# Selection of a crystal by mean nearest-neighbour distance from crystals of space group P3m1

This search looked for a mean nearest-neighbour distance of 2.4759 Å, within 0.0100 Å, among 11 crystals of space group P3m1. The mean nearest-neighbour distance was computed candidate by candidate with PBEsol in GPAW. The table below gives the known mean atomic mass of every candidate.

```
candidate    mean atomic mass (u)
V4MoAs4C                    61.14
Pb4TeSe2S                  143.30
MnCoRu2Ge2                  76.88
FeCo                        57.39
Zn2Cd4Se3S3                 76.12
Ta4PtSnC4                  108.56
Al2InAs3                    65.59
HfTi2SnO8                   43.41
MgCdSeS                     61.94
Si4Ge3Sn                    56.12
ZrTiRuN3                    47.03
```

The choice of candidates followed a trend seen in earlier results for crystals of space group P3m1: where the mean atomic mass was higher, the mean nearest-neighbour distance was mostly larger as well. The first candidate was MnCoRu2Ge2, with a calculated mean nearest-neighbour distance of 2.4925 Å. Since the value exceeded the target, Zn2Cd4Se3S3 was chosen for its lower mean atomic mass of 76.12 u. Its result was 2.4769 Å. It matched 2.4759 Å within the tolerance, which identified it as the crystal looked for. The search took two runs.